# Screening crystals of three elements for a chosen mean nearest-neighbour distance

The aim was to find, among 13 crystals of three elements, one whose mean nearest-neighbour distance is 2.38 Å to within 0.03 Å. I used PBE in VASP and calculated one candidate at a time. For all candidates, the mean atomic mass was known beforehand. It is listed here.

| candidate | structure | mean atomic mass (u) |
|---|---|---|
| CsLiS2 | P3m1 | 51.0 |
| HgBiO2 | P6_3/mmc | 110.4 |
| GaFe2P | P2_1 | 53.1 |
| K3LuI6 | Fm-3m | 105.4 |
| Ga3Bi2P | Imm2 | 109.7 |
| Al2GaN3 | Cm | 27.6 |
| Nb3CN2 | Pmmm | 53.1 |
| Sc7InN8 | R-3m | 33.8 |
| Ni3PtSi4 | Pmc2_1 | 60.4 |
| AlAsO3 | R3m | 30.0 |
| Zr3RuN4 | I4/mmm | 53.8 |
| NiAgP | Pnma | 65.8 |
| Ca2Mn2N | P4/mmm | 40.8 |

For crystals of three elements, earlier results indicate that a higher mean atomic mass mostly goes with a larger mean nearest-neighbour distance, and I chose the candidates with this in mind.

For the first candidate, Sc7InN8, the mean nearest-neighbour distance is 2.26 Å.

The result lies below the target, so the next candidate was Ca2Mn2N, with a higher mean atomic mass of 40.8 u. Its result is 2.39 Å.

This crystal is the one I was looking for.